## Target volume per atom of Si (diamond): scan in biaxial strain in the (110) plane

For Si (diamond), the biaxial strain in the (110) plane is varied until the volume per atom is within 0.040 Å³ of 20.626 Å³. All runs use rVV10 in VASP 6.6.1. Runs exist for 0, +0.75, +1.5 and +2.25 % only. Other settings are not covered.

A first calculation at +1.5 % gives 21.116 Å³. Value so far: too high. Physically, stretching a crystal usually gives it more volume. The search therefore moves to 0 %, with the result 20.628 Å³. This value meets the target within the tolerance, and the search is finished after two runs.